Here there are 13 crystals of space group Amm2, and the goal is the one whose density comes to 8.505 g/cm³, within 0.300 g/cm³. Each candidate is calculated separately with PET-OMat-S, using UPET. For every candidate the mean atomic mass is already known, and here it is:

| candidate | mean atomic mass (u) |
|---|---|
| Al3NiCuPt | 66.4 |
| MnCd3S4 | 65.1 |
| GaPt | 132.4 |
| Hf2NbSnO8 | 58.0 |
| Al3BSbAs2P | 49.3 |
| Y3Hf3CoHg2 | 140.3 |
| Li12Sc4SO11 | 16.8 |
| Sc6AlIn3N10 | 39.1 |
| NbWSi3Ge | 72.3 |
| HfTa2Nb2N5 | 79.6 |
| Cd3CoSe4 | 89.0 |
| YAlInN3 | 45.5 |
| Fe6CoNi | 56.6 |

Among earlier results for crystals of space group Amm2, those with a higher mean atomic mass mostly have a higher density, so that is what guides the choice here.

First up is Sc6AlIn3N10, which gives 5.517 g/cm³.

We're below the target, so we pick Al3NiCuPt, whose mean atomic mass of 66.4 u is higher. That gives 8.237 g/cm³.

That matches the target of 8.505 g/cm³, so this is the crystal the search was after.